Target: a minimum direct gap of 5.48 eV ± 0.02 eV for Li2O (antifluorite). Runs with PBEsol in VASP vary the biaxial strain in the (111) plane until the target is met. Runs are possible only at -1.6, -0.8, 0, +0.8 and +1.6 %.

We start at 0 % and get 5.33 eV. The result falls short of the target. With one run the direction is unknown, so the next run uses +0.8 %, which gives 5.22 eV. The linear estimate from the last two runs is about -1.09 %. We run at -0.8 %, the closest available setting, and get 5.40 eV. A straight line through the last two runs reaches the target near -1.51 %. The nearest available setting is -1.6 %, which gives 5.47 eV. The value falls within the tolerance. No further run is needed.

In order of execution, the runs are as follows.

```
strain (%)  minimum direct gap (eV)
0                              5.33
0.8                            5.22
-0.8                           5.40
-1.6                           5.47
```